Finding the biaxial strain in the (010) plane that gives Pb2SeSO6 (Pm) the wanted volume per atom

At what biaxial strain in the (010) plane does the volume per atom of Pb2SeSO6 (Pm) come to 15.203 Å³, within 0.040 Å³? This is settled by calculations with Quantum ESPRESSO using PBEsol. It should be kept in mind that the available settings are limited to -2, -1, 0, +1 and +2 %.

A calculation at 0 % provides the starting value of 15.024 Å³. The result so far was too low, and since stretching a crystal usually gives it more volume, the next run used +1 %, which gave 15.227 Å³.

This value is within the tolerance of the target, so no further runs were needed, and the search was complete after two runs. An interpolation between the runs places the exact value of 15.203 Å³ at about +0.88 %.